**Screening crystals that contain iron for a target maximum atomic spin moment**

This section follows a search through 9 crystals that contain iron for a maximum atomic spin moment of 1.18 μB, with a tolerance of 0.07 μB, where each candidate was calculated in turn with PBE in FLEUR MaX-R8.1. The geometries were taken from an earlier relaxation with rev-vdW-DF2. The table below lists the density of states near the Fermi level of each candidate, as known from earlier calculations.

```
candidate  structure  DOS within 0.2 eV of the Fermi level (states/eV per atom)
FeCl2          P-3m1                                                        0.8
CrFeCl4           Cm                                                        0.5
FeBr2          P-3m1                                                        0.9
FeBr2      CdI2 type                                                        0.9
FeI2           P-3m1                                                        1.0
FeTe2       P6_3/mmc                                                        0.7
FeCl2      CdI2 type                                                        0.8
FeI2       CdI2 type                                                        1.0
FeTe2      CdI2 type                                                        1.1
```

The choice of candidates was guided by a trend seen earlier for crystals that contain iron: where the density of states near the Fermi level is higher, the maximum atomic spin moment is mostly smaller. For FeCl2 (P-3m1), the first candidate, the calculated maximum atomic spin moment is 3.52 μB. The value is too high, which points to a crystal with a higher density of states near the Fermi level, and FeTe2 (CdI2 type), whose density of states near the Fermi level is 1.1 states/eV per atom, yields 1.21 μB. The value is close enough to 1.18 μB to identify this crystal as the one sought, after two runs.